**A crystal with a set density among crystals that contain cobalt**

Candidates: 14 crystals that contain cobalt. Wanted: a density of 8.016 g/cm³, tolerance 0.300 g/cm³. The density is computed candidate by candidate with PBE in GPAW.

Candidates and their known mean atomic mass:

| candidate | structure | mean atomic mass (u) |
|---|---|---|
| Sr2CoWS6 | Fm-3m | 61.0 |
| Co2NiSiGe | P-6m2 | 55.5 |
| Fe2CoNi | P4/mmm | 57.3 |
| TiTa2Co8Ir | Cm | 89.5 |
| CoAs | Pnma | 66.9 |
| Al2CoPt | Heusler | 77.0 |
| CaZrCo10 | P6/mmm | 60.1 |
| LaCoTeO2 | Pmm2 | 71.5 |
| SrCoSO2 | P4/mmm | 42.1 |
| Co5CuAg6 | P3m1 | 83.8 |
| CoIrGe2 | P2_1 | 99.1 |
| Co3Ni3Ru2 | P4mm | 69.4 |
| Co2Cu4Ag | C2/m | 68.6 |
| ZrCo6Ge6 | P6/mmm | 67.7 |

Guide for this search: among crystals that contain cobalt, those with a higher mean atomic mass mostly have a higher density. This comes from earlier results.

SrCoSO2 is calculated first. It gives 4.777 g/cm³. The result is below the target. Sr2CoWS6 has a higher mean atomic mass (61.0 u) and is tried next. It gives 4.862 g/cm³. That is too low. Next comes a crystal with a higher mean atomic mass: Co5CuAg6, at 83.8 u. It gives 9.513 g/cm³. Linear estimate: mean atomic mass about 76.5 u. Closest left: Al2CoPt, at 77.0 u. Value: 9.554 g/cm³. Unexpected: Al2CoPt ends up further from the target. The mean atomic mass is not the whole story. The search continues. Being too high, this pointed to a crystal with a lower mean atomic mass. The choice was ZrCo6Ge6, with 67.7 u, and it gave 8.451 g/cm³. Drawing a straight line through the last two results gives a mean atomic mass of about 64.0 u. CoAs, at 66.9 u, is the nearest candidate left. Its result is 8.242 g/cm³. This is the crystal the search was for. The search ends.